We wanted to find the biaxial strain in the (110) plane at which the volume per atom of SiO2 (I-42d) came to 13.636 Å³, within 0.050 Å³, and answered this with optB88-vdW calculations in CP2K. Calculations were limited to the settings -4.5, -3, -1.5 and 0 %.

The search started with a run at 0 %, which gave 14.325 Å³. Given a value that was too high, and given that stretching a crystal usually gives it more volume, the search moved to -1.5 %. The calculation returned 13.951 Å³.

The linear estimate from the last two runs was about -2.8 %. The closest setting available was -3 %, and it gave 13.605 Å³. The value was within the tolerance of the target, which ended the search.

Each of the runs above appears in the table below, listed in the order of calculation.

| strain (%) | volume per atom (Å³) |
|---|---|
| 0 | 14.325 |
| -1.5 | 13.951 |
| -3 | 13.605 |